This example searches 12 aluminium-doped crystals that contain oxygen for a change in volume per atom of −2.81 %, within 0.20 %. Using UPET 0.3.1 with PET-OMat-S+D3(BJ), we calculate the candidates one by one.

Earlier calculations already give the distance to the site's neighbours of each candidate, as listed in the table below.

| candidate | crystal structure | defect | mean distance to neighbours (Å) |
|---|---|---|---|
| Mg2SiSnO6 | R3 | Al-doped, cell of 70 atoms | 1.9316 |
| Y2Ge2O7 | Fd-3m | Al-doped, cell of 44 atoms | 1.9319 |
| SiO2 | P4_2/mnm | Al-doped, cell of 24 atoms | 1.8621 |
| CaSnB2O6 | R-3 | Al-doped, cell of 40 atoms | 1.9501 |
| ZnSiO3 | R32 | Al-doped, cell of 40 atoms | 1.9291 |
| Si2GeO6 | C2 | Al-doped, cell of 36 atoms | 1.7510 |
| ZnSnO3 | R3c | Al-doped, cell of 40 atoms | 1.9691 |
| Mg2ZnCdO4 | P4mm | Al-doped, cell of 32 atoms | 1.9031 |
| ScTaPb2O6 | Amm2 | Al-doped, cell of 30 atoms | 1.8101 |
| MgZn2O3 | Cm | Al-doped, cell of 36 atoms | 1.8052 |
| SiCO4 | P2_1 | Al-doped, cell of 24 atoms | 1.7485 |
| PbO2 | Pa-3 | Al-doped, cell of 48 atoms | 1.9729 |

For aluminium-doped crystals that contain oxygen, a larger distance to the site's neighbours has mostly gone together with a smaller change in volume per atom in earlier results. We use this to decide which candidate to try.

For the first candidate, Al-doped ZnSnO3, the change in volume per atom is −2.12 %. This is too high, so a crystal with a larger distance to the site's neighbours comes next: Al-doped PbO2, with 1.9729 Å. It gives −2.76 %. With this result the search ends: this crystal is the one that was looked for.